Screening of crystals that contain sulfur for minimum direct gap

For 10 crystals that contain sulfur, the question is which one reaches a minimum direct gap of 3.881 eV within 0.100 eV. One candidate after another is calculated with DD-r2SCANH, using VASP 6.6.1. The crystal structures were relaxed beforehand with HSE06.

The mean atomic mass is already known for every candidate and is listed below.

| candidate | structure | mean atomic mass (u) |
|---|---|---|
| CdS | wurtzite | 72.2 |
| SrAu2SiS4 | I222 | 79.7 |
| ZnCu2SiS4 | Pmn2_1 | 43.6 |
| Al2CuAsS2 | I-4m2 | 42.8 |
| CdS | P4_2/mnm | 72.2 |
| MgZnS2 | P3m1 | 38.5 |
| MgHgS2 | P3m1 | 72.3 |
| SiS2 | I-42d | 30.7 |
| MgCdS2 | P3m1 | 50.2 |
| MgS | P4_2/mnm | 28.2 |

Guided by earlier results for crystals that contain sulfur, in which a higher mean atomic mass mostly came with a smaller minimum direct gap, the search picks its candidates accordingly.

Calculation begins with SrAu2SiS4, which gives 3.061 eV. The value is below the target. Moving to a lower mean atomic mass, the search turns to CdS (wurtzite) (72.2 u), which gives 2.545 eV. Against expectation from the mean atomic mass, the value for CdS (wurtzite) lies further from the target. Other factors evidently play a part, and the search continues. A lower mean atomic mass is needed after this low result, and MgCdS2, at 50.2 u, is calculated next, giving 3.827 eV. That crystal meets the target of 3.881 eV, and the search stops here.